At which pressure does the mean nearest-neighbour distance of CuPd (CsCl type) come to 2.5166 Å, within 0.0030 Å? Runs with PBEsol in VASP 6.6.1 were made to find out. The set of settings was fixed in advance at 0, 4, 8, 12 and 16 GPa, so runs could be made at these values only.

The run at 0 GPa came first and gave 2.5660 Å. Because pressure usually brings the atoms closer together and the value so far was too high, the setting 8 GPa was tried next. It gave 2.5326 Å. A linear estimate from the last two runs put the target at about 11.8 GPa. The run was made at 12 GPa, the nearest available, and gave 2.5183 Å. With this the target was reached within the tolerance. The search took three runs in total.